### Target band gap within crystals of space group I-42d

Among 10 crystals of space group I-42d, one with a band gap of 1.16 eV, within 0.09 eV, is sought. Each candidate gets its own rSCAN calculation in GPAW. Geometries come from an earlier relaxation with r2SCAN.

The table gives the mean atomic mass of each candidate, known in advance.

```
candidate  mean atomic mass (u)
AgGaS2                    60.43
Hg2TeSe                  151.94
CdGeP2                    61.75
Be2TeSe                   56.15
Al2TeC                    48.39
Al2GeSe                   51.39
AlCuS2                    38.66
GaAgTe2                  108.20
Al2CO                     20.49
GaAuTe2                  130.47
```

In crystals of space group I-42d, mean atomic mass is a useful guide, since earlier results mostly pair a higher mean atomic mass with a smaller band gap.

1. The first candidate is GaAgTe2. Its band gap comes out as 0.70 eV.
2. Since the value is too low, CdGeP2 is tried next for its lower mean atomic mass of 61.75 u. It gives 1.21 eV.

Done. CdGeP2 gives 1.21 eV, within range of 1.16 eV, after two runs.